Target: an effective hole mass of 0.808 mₑ for Mo4Se7S (Cm), within 0.004 mₑ. Setting to vary: strain along [010] under uniaxial stress. Each value is calculated with LDA in CP2K. The crystal structures were relaxed beforehand with PBE+D3(BJ). The setting is limited to a fixed set. It can take -1.6, -0.8, 0, +0.8 and +1.6 %, and nothing in between.

The first run is at -0.8 %. It gives 0.869 mₑ. That is above the target. A single run cannot tell the direction, so we also try 0 %. It gives 0.848 mₑ. From the last two runs, a linear estimate gives about +1.52 %. The closest setting we can use is +1.6 %. This gives 0.809 mₑ. The result lies within the tolerance, so the search is over.